Here we search 17 crystals that contain zinc for one whose bulk modulus comes to 155 GPa within 4 GPa. Calculations with SevenNet-l3i5 in SevenNet are run for one candidate at a time. The following table gives, for each candidate, the volume per atom found in earlier calculations.

| candidate | structure | volume per atom (Å³) |
|---|---|---|
| MgZnO2 | Pmc2_1 | 12.336 |
| V2ZnAl | P4/mmm | 14.120 |
| Zn7HgSe7S | Pm | 24.099 |
| TiZnSeC | R3m | 19.078 |
| CaZn2O3 | C2 | 13.985 |
| Mg2Zn5SeS6 | R3m | 21.499 |
| Ca3ZnO4 | P4/mmm | 13.204 |
| Zn3CdS2O2 | Amm2 | 17.937 |
| Mg4Zn3O7 | Cm | 9.879 |
| Zn3Cd2Te2S3 | R3m | 26.265 |
| Ca2ZnCdSe4 | P4/mmm | 24.439 |
| ZnIn2S4 | I-4 | 25.007 |
| CaZnCdO3 | P3m1 | 15.778 |
| ZnCr4GeC2 | P-6m2 | 11.118 |
| MgZn5O6 | P31m | 12.386 |
| Zn5Cd2SeS6 | R3m | 22.270 |
| Mg3Zn2Se2S3 | R3m | 23.388 |

Earlier results for crystals that contain zinc show that those with a larger volume per atom mostly have a lower bulk modulus. We used this to guide our choice of candidates. We begin the search with Zn7HgSe7S and obtain a bulk modulus of 56 GPa. The result is below the target. Following the rule of thumb, we turn to a smaller volume per atom and try ZnCr4GeC2 (11.118 Å³), which gives 150 GPa. If the result changes linearly with the volume per atom through the last two points, the target lies at about 10.428 Å³. We therefore take Mg4Zn3O7, whose volume per atom of 9.879 Å³ is the closest left, and get 158 GPa. That matches the target of 155 GPa, and so this crystal is the one sought. The search took three runs in total.